Selecting a crystal with a prescribed effective electron mass from crystals that contain selenium

This section searches 9 crystals that contain selenium for an effective electron mass of 0.62 mₑ, with a tolerance of 0.02 mₑ. Each candidate is calculated in turn with PBEsol using GPAW. Structural relaxation preceded these calculations and was performed with r2SCAN+D3(BJ).

For each candidate, the minimum direct gap is known from earlier calculations and is given below.

| candidate | minimum direct gap (eV) |
|---|---|
| Hf3SeS5 (R3) | 1.4 |
| MoSe2 (P6_3/mmc) | 1.4 |
| BiSbTeSe2 (R3m) | 0.5 |
| Mo3TeSeS4 (Cm) | 1.4 |
| Ga2In2Se3S (P3m1) | 0.6 |
| MoTeSe (P-3m1) | 1.2 |
| GaInTeSe (R3m) | 0.4 |
| ScSbTe2Se (P2_1/m) | 0.9 |
| Mo4Se7S (Cm) | 1.3 |

Among crystals that contain selenium, a larger minimum direct gap mostly goes with a larger effective electron mass, according to earlier results. The search makes use of this. First, MoTeSe is calculated, giving an effective electron mass of 0.59 mₑ. The result lies below the target. The search therefore moves to Mo4Se7S, whose minimum direct gap is larger at 1.3 eV, and obtains 0.62 mₑ. This crystal fulfils the condition, which concludes the search.